Target electron affinity within films that contain sulfur

Target: an electron affinity of 4.532 eV, within 0.040 eV, among 11 films that contain sulfur. Calculations run one candidate at a time, with PBE in GPAW 26.7.0 with local orbitals. Each candidate and its band gap, computed earlier:

```
candidate         crystal structure    film  band gap (eV)
Cd2HgSeS2(11-20)               P3m1   8.5 Å           1.23
SnPb2SeS2(11-20)               P3m1   6.4 Å           0.61
HfTiS4(010)                      Pc  18.6 Å           0.68
MgCdSeS(11-20)                 P3m1   4.2 Å           2.86
Zn4Te2SeS(010)                   Cm   6.3 Å           1.97
AlCuS2(110)                   I-42d   5.7 Å           1.18
CdHgSeS(11-20)                  R3m   4.3 Å           1.74
CdS(10-10)                 wurtzite  10.9 Å           1.48
GeSnTeS(11-20)                  R3m   8.3 Å           0.92
LiGaS2(11-20)                   R3m   5.4 Å           2.29
Cd2SeS(11-20)                  P3m1   4.3 Å           2.41
```

For films that contain sulfur, earlier calculations found a smaller electron affinity mostly where the band gap is larger. The next candidate is picked on that basis.

The search begins with MgCdSeS(11-20), whose electron affinity is 3.431 eV. To raise the result, the next crystal has a smaller band gap: CdS(10-10), at 1.48 eV. Its calculation gives 4.530 eV. Close enough to 4.532 eV, so this crystal is the one looked for.